Here it is shown how one of 9 crystals that contain cadmium can be found with a Debye temperature within 4.0 K of 387.7 K. Each calculation is made with PET-MAD-S 1.6 in UPET and covers a single candidate. For each candidate, the mean nearest-neighbour distance has been calculated before. The values are as follows.

```
candidate	structure	mean nearest-neighbour distance (Å)
HgCdSe2	P-4m2	2.6652
Mg2Cd4HgSe7	R3m	2.6222
Zn2Cd3HgS6	P3m1	2.4416
BeCd4Te5	R3m	2.7154
CdSnSeS	P4/mmm	2.8567
Be4CdSe4S	Imm2	2.2526
Cd4TeSe3	Pmm2	2.6828
Cd2Sn2AsP3	C2	2.5507
MgZnCd2S4	P3m1	2.4320
```

Earlier results for crystals that contain cadmium show that those with a larger mean nearest-neighbour distance mostly have a lower Debye temperature. This is used to guide the choice of the next candidate.

The search is started with CdSnSeS. Its Debye temperature comes out as 248.3 K. This result is too low, so a crystal with a smaller mean nearest-neighbour distance is chosen next: Cd2Sn2AsP3, whose mean nearest-neighbour distance is 2.5507 Å. It gives 255.0 K. The value is too low. The next candidate is therefore Be4CdSe4S, whose mean nearest-neighbour distance of 2.2526 Å is smaller, and 388.6 K is found for it. Since the result is close enough to the target, 387.7 K, this crystal is taken as the answer.